Here is how I found the pressure at which Ti2V2AlN3 (P6_3mc) has a mean nearest-neighbour distance of 2.089 Å, to within 0.002 Å. All runs were done with PET-OMAD-S in UPET. I should add that I can only run the calculations at 0, 4, 8 and 12 GPa and at nothing in between.

To begin with I tried 0 GPa, which gave 2.113 Å. The value so far was too high, and since pressure usually brings the atoms closer together, the next setting had to lie on the side that corrects this. I chose 4 GPa, which gave 2.101 Å. Drawing a straight line through the last two results puts the target at roughly 8.0 GPa. The closest setting I could use was 8 GPa, and there the result was 2.090 Å. Since this lies within the tolerance, the search was complete after three runs.